For PtSeS (P-3m1), I searched for the number of layers that sets its band gap to 1.462 eV, within 0.060 eV, using optB88-vdW in CP2K 2026.2. The settings available to me were limited to 1, 2, 3 and 4 layers.

At 3 layers, the result is 0.400 eV. That is too low, and one run does not tell me which way to go, so I tried 4 layers next. It gives 0.332 eV. Since that went the wrong way, I switched to 1 layer on the other side, which gives 1.491 eV. This falls within the tolerance, and I stopped there.